Screening crystals of space group C2/c that contain oxygen by density

The task is to pick from 10 crystals of space group C2/c that contain oxygen the one whose density is 5.033 g/cm³, to within 0.200 g/cm³. Each candidate in turn is calculated with PBE, using VASP. The candidates and their known mean atomic mass are as follows.

```
candidate  mean atomic mass (u)
Ag2PbO2                   90.99
ZnNiSi2O6                 27.62
NaBiO2                    65.99
Li6Hf2O7                  34.04
AgBiO2                    87.21
ZnH2SeO5                  25.15
MgZnGe2O6                 33.09
CaAl4O7                   21.67
BaCuAgO2                  68.15
Sc2Ge2O7                  31.56
```

In crystals of space group C2/c that contain oxygen, a higher mean atomic mass tends to come with a higher density. Earlier results show this, and it steers the next pick.

Ag2PbO2 is tried first. Its density is 8.094 g/cm³. This lies above the target. We move to a lower mean atomic mass and pick Li6Hf2O7 (34.04 u). It gives 5.431 g/cm³. A linear estimate from the last two points gives a mean atomic mass of about 25.53 u. Of those left, ZnH2SeO5 comes nearest, with 25.15 u. It gives 3.688 g/cm³. The last two results, joined by a straight line, point to a mean atomic mass of about 32.01 u. Nearest among the remaining crystals is Sc2Ge2O7, with 31.56 u. Its result is 4.084 g/cm³. Since the value is too low, the next candidate has a higher mean atomic mass. That is MgZnGe2O6, with 33.09 u. Its result is 4.719 g/cm³. The search stopped after five runs without a match. The guiding rule and the results place the wanted mean atomic mass between 33.09 u and 34.04 u. No untried crystal lies in this interval. The closest value, 4.719 g/cm³, belonged to MgZnGe2O6.